Which of 12 crystals of three elements has a mean nearest-neighbour distance of 2.404 Å, within 0.040 Å? To answer this, candidates are calculated one after another using MACE-MPA-0 in MACE.

The mean atomic mass is already known for every candidate and is listed below.

```
candidate          mean atomic mass (u)
Mn2AlCo (F-43m)                    48.9
MnCdTe2 (I-42d)                   105.6
Mn4Zn3Au (P4/mmm)                  76.6
InSbTe3 (Immm)                    123.9
AlGa2P3 (I-4m2)                    43.2
La2SeO2 (P-3m1)                    77.8
ZrTaN (P31m)                       95.4
YZr2Ti (P3m1)                      79.8
CdPdO2 (Pmna)                      62.7
TiMnFe4 (P-6m2)                    54.4
Ru8Si7Ge (R3)                      67.4
Y6MoO12 (R-3)                      43.2
```

Earlier results for crystals of three elements show that those with a higher mean atomic mass mostly have a larger mean nearest-neighbour distance, and this guides the choice of candidates. The search starts with Mn4Zn3Au, which gives 2.653 Å. This is too high, so a crystal with a lower mean atomic mass comes next: TiMnFe4, whose mean atomic mass is 54.4 u. It gives 2.452 Å. Drawing a straight line through the two latest results gives a mean atomic mass of about 49.1 u. Mn2AlCo, with 48.9 u, is the nearest of those remaining and gives 2.477 Å. The rule of thumb fails for Mn2AlCo, whose result lies further from the target, so the mean atomic mass cannot be all that matters. The search continues from here. Since the result is above the target, AlGa2P3 is chosen next for its lower mean atomic mass of 43.2 u. Its result is 2.381 Å. With this the search is complete after four runs: this is the crystal required.